Which isotropic strain brings the minimum direct gap of FeS2 (Pnnm) to 1.4 eV, give or take 0.1 eV? Runs with r2SCAN in the unnamed code settle it. The available runs cover -5.34, 0, +0.74 and +4.8 % and nothing in between.

We start at +0.74 % and obtain 1.6 eV. That is too high, and a single run does not show which way to go, so a second run follows at +4.8 %. It gives 1.4 eV. This lies close enough to the target to end the search.